Task: among 10 crystals of space group P4/mmm that contain oxygen, find one with a Debye temperature of 375 K, within 9 K. Each candidate is calculated in turn with PBE in SIESTA. Each candidate's mean atomic mass is known in advance. It is given below.

```
candidate	mean atomic mass (u)
CdCuO2	52.0
SrZnO2	46.2
ZnCdO2	52.4
CaCuO2	33.9
CuPbO2	75.7
SrCuO2	45.8
HfWO4	71.1
Na2TaNbO6	41.6
LiHgO	74.5
LiAgO	43.6
```

The rule for crystals of space group P4/mmm that contain oxygen is simple. A higher mean atomic mass mostly comes with a lower Debye temperature. So mean atomic mass guides the search. We begin with SrZnO2 and get 466 K. That is too high. So a crystal with a higher mean atomic mass is next: CdCuO2, with 52.0 u. It gives 374 K. CdCuO2 gives 374 K, within the tolerance. Done after two runs.